Selection of a crystal with a given density from crystals of space group P4/mmm

It is to be determined which of 10 crystals of space group P4/mmm reaches a density of 10.396 g/cm³, with a tolerance of 0.200 g/cm³. The calculations are run one candidate at a time in UPET, with PET-OMat-S. Already available for all candidates is the mean atomic mass, as listed below.

```
candidate,mean atomic mass (u)
Sr2HfMnO6,50.47
Ti2AlRh,56.41
ScPb2SbO6,67.71
MnFePd6,93.66
TaVN2,64.98
LiCdPd5Pt,105.82
BaZrGa2O6,46.40
K2SnPbCl6,61.68
ZrGa5Co,71.25
Al4CoNi2Ag,49.01
```

The candidates were chosen with the help of a trend seen in earlier results for crystals of space group P4/mmm: where the mean atomic mass is higher, the density is mostly higher as well.

K2SnPbCl6 is calculated first, and its density comes out as 2.848 g/cm³. Too low a value is found, so the search moves to a higher mean atomic mass. For LiCdPd5Pt, with 105.82 u, 11.324 g/cm³ is obtained. With the result above the target, ZrGa5Co is calculated next, as its mean atomic mass of 71.25 u is lower. This yields 7.228 g/cm³. Fitting a straight line to the last two results gives a mean atomic mass of about 97.99 u. So MnFePd6 is next, at 93.66 u. Its result is 10.454 g/cm³. The target of 10.396 g/cm³ is met within the tolerance, so this crystal is the one that was looked for.